**FeNiPdPt (Pmmm): which biaxial strain in the (010) plane gave the volume per atom we were after**

The question was at which biaxial strain in the (010) plane the volume per atom of FeNiPdPt (Pmmm) would reach 13.356 Å³, within 0.030 Å³, and we answered it with PBE calculations in VASP 6.6.1. Only the settings -2.4, -1.2, 0, +1.2 and +2.4 % are admissible for the calculations.

The first run, at -1.2 %, gave 13.503 Å³.

Since stretching a crystal usually gives it more volume, and our value was too high, we went to -2.4 % next. It came out at 13.350 Å³.

This was close enough to 13.356 Å³, so no further runs were needed.